Which of 10 films that contain vanadium has a density of states near the Fermi level of 1.25 states/eV per atom, within 0.03 states/eV per atom? I worked through them one at a time with PBEsol calculations in the unnamed code.

Earlier calculations give the mean nearest-neighbour distance of each candidate, listed in the table below.

<table>
<tr><th>candidate</th><th>crystal structure</th><th>film</th><th>mean nearest-neighbour distance (Å)</th></tr>
<tr><td>V8N(100)</td><td>P4_2/mnm</td><td>17.2 Å</td><td>2.1837</td></tr>
<tr><td>VCoSi(010)</td><td>Pnma</td><td>7.0 Å</td><td>2.2797</td></tr>
<tr><td>V2In(110)</td><td>I4/mmm</td><td>4.5 Å</td><td>2.3252</td></tr>
<tr><td>TiVO4(010)</td><td>Pc</td><td>4.6 Å</td><td>1.7908</td></tr>
<tr><td>Sr2VO4(001)</td><td>I4/mmm</td><td>6.3 Å</td><td>2.1168</td></tr>
<tr><td>VIr3(100)</td><td>I4/mmm</td><td>9.5 Å</td><td>2.5831</td></tr>
<tr><td>Ta6V7(10-11)</td><td>R-3m</td><td>4.3 Å</td><td>2.4615</td></tr>
<tr><td>VMoC(100)</td><td>I-4m2</td><td>8.3 Å</td><td>2.0046</td></tr>
<tr><td>ZrV2CN2(11-20)</td><td>P3m1</td><td>4.5 Å</td><td>1.9939</td></tr>
<tr><td>TaVC2(10-10)</td><td>R-3m</td><td>4.4 Å</td><td>2.0150</td></tr>
</table>

In earlier results for films that contain vanadium, the ones with a larger mean nearest-neighbour distance mostly had a higher density of states near the Fermi level, which is what I used here.

1. I started with Ta6V7(10-11), which gives 1.55 states/eV per atom.
2. Since the value is too high, the next choice is VCoSi(010), whose mean nearest-neighbour distance is smaller at 2.2797 Å. The result is 1.26 states/eV per atom.

This crystal is the one I was searching for.